The change in volume per atom of NaCl (rock salt) depends on the pressure. The aim is a value of -11.10 %, within 0.60 %. The runs use PBEsol in GPAW. Calculations are available only at 2, 4, 6 and 8 GPa.

A first calculation at 2 GPa yields -6.18 %. The first run used an extreme setting. Its value was too high. Only settings on one side remain. The next run uses 4 GPa. It gives -10.71 %. The target of -11.10 % is reached within the tolerance. The search ends after two runs.